### A worked example: the volume per atom of Al2Ga2BP5 (R3m) as a function of the strain along [11-20] under uniaxial stress

Here we want to know what strain along [11-20] under uniaxial stress brings the volume per atom of Al2Ga2BP5 (R3m) to 19.72 Å³, within a tolerance of 0.01 Å³. Each step is a calculation with GFN1-xTB using tblite 0.8.0. You cannot pick any value you like here. Runs are possible at -4.5, -3, -1.5 and 0 %, and at no other settings.

To begin, a run at 0 % yields 19.99 Å³. So far the value is too high. Since stretching a crystal usually gives it more volume, the next setting should lie on the side this points to, so we try -3 %. It gives 19.75 Å³. Right direction, not far enough. So the next setting is -4.5 %, and the result is 19.72 Å³. That is within the tolerance of the target, so the search is finished.